## Setting the pressure to obtain a target mean nearest-neighbour distance for GaB2AsN2 (P3m1)

The task is to find the pressure at which GaB2AsN2 (P3m1) has a mean nearest-neighbour distance of 1.761 Å, to within 0.002 Å, using calculations with LDA in SIESTA. The calculations in this exercise can only be run at the following settings: 0, 2.5, 5, 7.5 and 10 GPa.

A first run at 0 GPa gives a value of 1.766 Å.

Since the value is too high and pressure usually brings the atoms closer together, there is no need to test settings on the other side. The next run, at 2.5 GPa, produces 1.758 Å. Since 0 GPa and 2.5 GPa are neighbouring settings and neither of their results comes within the tolerance of the target, there is nothing left to try, even though the target of 1.761 Å lies between them. We therefore record 2.5 GPa, with 1.758 Å, as the closest setting, and note that linear interpolation puts the target at about 1.6 GPa.